Which of 16 crystals that contain scandium has a shear modulus of 21.64 GPa, within 5.00 GPa? To answer this, PET-OMat-S+D3(BJ) calculations are run in UPET 0.3.1 on one candidate after another.

Earlier calculations provide the mean nearest-neighbour distance of each candidate, and the table below summarises them.

```
candidate      structure  mean nearest-neighbour distance (Å)
ScAl2Ga2N5           P-1                                 2.04
Sc2AlIn3N6          P2/m                                 2.20
Y2ScInN4            Cmme                                 2.33
Sc2GaIn2N5            Cm                                 2.21
ScAlGaN3            Imm2                                 2.07
Sc2InN3           I4/mmm                                 2.22
Sc4GaInN6           C2/m                                 2.21
Sc2BiSbTe2Se4         Cm                                 2.79
ScSb3Te4Se2           Pm                                 2.87
ScAlInN3            P2_1                                 1.97
ScInN2              C2/m                                 2.25
Sc2AlInN4         P4/mmm                                 2.10
ScAlGaN3            P3m1                                 2.10
Y3Sc4N7             C2/m                                 2.28
ScAl2Ga2N5            P1                                 2.04
YScIn2N4            P4mm                                 2.26
```

Earlier results suggest a useful rule for crystals that contain scandium: where the mean nearest-neighbour distance is larger, the shear modulus is mostly lower. The search followed this rule in choosing candidates. For ScInN2, the first candidate, the shear modulus is 113.13 GPa. This is too high, so a crystal with a larger mean nearest-neighbour distance is tried next: Sc2BiSbTe2Se4, whose mean nearest-neighbour distance is 2.79 Å. It gives 24.07 GPa. With this result the search is complete: this crystal is the one that was looked for, and it took two runs to find it.